Finding a target mean nearest-neighbour distance among crystals that contain molybdenum

Question: which of 13 crystals that contain molybdenum has a mean nearest-neighbour distance of 2.6041 Å, within 0.0300 Å? Method: r2SCAN in VASP 6.6.1, one candidate per run.

The mean atomic mass is available for all candidates before the search. The list follows.

```
candidate           mean atomic mass (u)
WMoSi4 (I4_1/amd)                     65
Pd3W2MoSi3 (I4mm)                     96
W2MoS9 (Cmmm)                         63
WMoN (R3m)                            98
AgPt2IrMo4 (Pmm2)                    134
TiMoCN (R3m)                          42
AlMo4C3 (P6_3/mmc)                    56
KLaMgMoO6 (F-43m)                     39
HfTi2MoN4 (P4mm)                      53
HfMoO4 (P2_1)                         56
HfNbW2Mo2 (Imm2)                     138
Pd4Mo (I4/m)                         104
HfVMo2O8 (P-4m2)                      46
```

The choice is guided by earlier results for crystals that contain molybdenum. In these, a higher mean atomic mass mostly comes with a larger mean nearest-neighbour distance.

The first run is for TiMoCN. Its mean nearest-neighbour distance is 2.1238 Å. The result is below the target. The next candidate should have a higher mean atomic mass. Pd3W2MoSi3, at 96 u, gives 2.6286 Å. That is close enough to 2.6041 Å. This crystal is the one looked for.